The mean nearest-neighbour distance of CoSi2 (fluorite) should come to 2.370 Å, within 0.006 Å. The share of Co replaced by Ru that achieves this is sought with MACE-MPA-0 in MACE. The available settings are 0, 25, 50, 75 and 100 %, and nothing in between can be run.

The first run, at 50 %, gives 2.354 Å. Below target. A second run at 0 % is needed to see the direction, and it gives 2.329 Å. The last two results, joined by a straight line, point to about 82 %. At 75 %, the closest setting, the value is 2.369 Å. This lies within the tolerance. Done in three runs.